The aim is to find the biaxial strain in the (100) plane at which CaZrPd4P4 (C2/m) has a volume per atom of 16.24 Å³ to within 0.01 Å³. Each run is a PET-OMat-S calculation in UPET 0.3.1. Only -1, -0.5, 0, +0.5 and +1 % can be used as settings for the runs.

At −1 %, the first calculation yields 16.11 Å³. Because stretching a crystal usually gives it more volume, a value that is too low points to −0.5 % as the next setting. That run gives 16.17 Å³.

A straight line through the last two runs reaches the target at about +0.08 %. The nearest available setting is 0 %, which gives 16.24 Å³. This meets the target within the tolerance, which ends the search.